Problem: for CaBe2CS (P3m1), which biaxial strain in the (0001) plane brings the volume per atom to 13.462 Å³ within 0.040 Å³? Each trial is a PBE calculation in VASP. Only the settings 0, +1.2, +2.4 and +3.6 % can be used for runs.

Run 1, at 0 %, gives 12.956 Å³. The value is too low. We know that stretching a crystal usually gives it more volume, so +1.2 % is the setting to try, and it yields 13.205 Å³. A straight line through the last two runs reaches the target at about +2.4 %. The nearest available setting is +2.4 %, which gives 13.456 Å³. This matches 13.462 Å³ within the tolerance, which ends the search.